Which share of Sn replaced by Zr yields a volume per atom of 14.207 Å³ (within 0.040 Å³) for KLaSn2O6 (P4/mmm)? We answer with SevenNet-0 calculations in SevenNet. Only 0, 25, 50, 75 and 100 % are available as settings for the runs.

The first run, at 75 %, gives 14.400 Å³. Since the value is too high and the direction unknown, we add a run at 50 %. It returns 14.192 Å³. That is close enough to the target 14.207 Å³, and the search ends. It takes two runs in total.